Target volume per atom for Sr2ScReO6 (Fm-3m): search over biaxial strain in the (001) plane

Using GPAW 26.7.0 with PBEsol, we vary the biaxial strain in the (001) plane for Sr2ScReO6 (Fm-3m) until its volume per atom comes to 13.101 Å³, within 0.020 Å³. Only the settings 0, +0.75, +1.5 and +2.25 % can be computed, and the search is restricted to them.

The first run, at 0 %, gives 12.665 Å³.

The value so far is too low. Since stretching a crystal usually gives it more volume, the next run moves to +1.5 %. It gives 12.955 Å³.

The straight line through the last two results meets the target at roughly +2.26 %. Running at the nearest setting, +2.25 %, gives 13.101 Å³.

That meets the target of 13.101 Å³ within the tolerance. The search ends after three runs.

Table of runs to date, in the order performed:

<table>
<tr><th>strain (%)</th><th>volume per atom (Å³)</th></tr>
<tr><td>0</td><td>12.665</td></tr>
<tr><td>1.5</td><td>12.955</td></tr>
<tr><td>2.25</td><td>13.101</td></tr>
</table>